At which strain along [001] under uniaxial stress does the band gap of Si3GeO8 (C2/m) come to 3.85 eV, within 0.01 eV? This was answered with PBEsol calculations in VASP. Runs were possible only at -1, 0, +1 and +2 %.

Run 1 was made at +1 % and gave 3.82 eV. The value was below the target. With a single run the direction was unknown, so a second run followed at +2 %, giving 3.80 eV.

The value went the wrong way. The run at 0 %, on the other side, gave 3.85 eV. That met the target of 3.85 eV within the tolerance, which closed the search.